Target: a linear thermal expansion coefficient at 300 K of 13.4 ×10⁻⁶/K, within 0.5 ×10⁻⁶/K, among 11 crystals of space group I4/mmm. Each candidate is calculated separately with PET-OMAD-S in UPET. For each candidate, the Debye temperature from earlier calculations is as follows.

| candidate | elastic Debye temperature (K) |
|---|---|
| CaNi2P2 | 519.3 |
| Zr2HfCN2 | 575.5 |
| WSi2 | 570.1 |
| YAu2 | 222.9 |
| Ba2HfO4 | 369.1 |
| Ca2Bi | 225.7 |
| Ti4Al3Cu | 461.4 |
| K2HgO2 | 208.4 |
| BaPd2P2 | 307.5 |
| TiW2 | 282.4 |
| HfTi2N3 | 643.9 |

In earlier results for crystals of space group I4/mmm, Debye temperature and linear thermal expansion coefficient at 300 K mostly move in opposite directions, with a higher Debye temperature corresponding to a smaller linear thermal expansion coefficient at 300 K. Candidates are chosen accordingly. First, WSi2 is calculated, giving 6.9 ×10⁻⁶/K. This is too low, so a crystal with a lower Debye temperature is next: Ti4Al3Cu, with a Debye temperature of 461.4 K. It gives 13.2 ×10⁻⁶/K. This meets the target within the tolerance, and the search among the crystals ends here.